### Finding the strain along [001] under uniaxial stress that gives GeSn3O8 (Cmmm) a chosen density

The aim here is to find the strain along [001] under uniaxial stress at which the density of GeSn3O8 (Cmmm) reaches 6.89 g/cm³, to within 0.01 g/cm³. This was done with calculations using rigid-ion Morse in LAMMPS 22 Jul 2025. The calculations were limited to the settings -3, -2, -1 and 0 %. Any answer therefore refers to one of these values rather than to a point in between.

I started at 0 %, which gives 6.83 g/cm³.

It is known that stretching a crystal usually lowers its density. As the result up to this point was too low, this pointed towards -2 %, which gave 6.89 g/cm³. This is within the tolerance, so the search ended here.